**Searching crystals of space group R3m that contain arsenic for a target minimum direct gap**

We searched 13 crystals of space group R3m that contain arsenic for a minimum direct gap of 1.617 eV within 0.080 eV, calculating one candidate at a time with r2SCAN in VASP. Prior to these runs, each structure was relaxed with PBE. Known values of the mean atomic mass for the candidates:

```
candidate    mean atomic mass (u)
Al4AsP3                     34.47
Al3GaAs3P                   50.80
Al4As3P                     45.46
Ga4As3P                     66.83
Mg2AsBr                     50.86
AlBSbAs                     58.62
Al4InSb4As                  78.47
Al4GaSbAs4                  59.91
Zr2Co2SbAs                  82.83
Mg2AsI                      62.61
Al2Ga2InAs5                 68.28
Al6GaAs7                    54.00
Al2Ga3As4P                  59.38
```

Following earlier results for crystals of space group R3m that contain arsenic, in which a higher mean atomic mass mostly came with a smaller minimum direct gap, the choice is made accordingly.

First up is Ga4As3P: 0.870 eV. Since the value is too low, we pick Al6GaAs7 with its lower mean atomic mass (54.00 u) and obtain 1.635 eV. The result is within tolerance, so this is the crystal sought, and the search ends after two runs.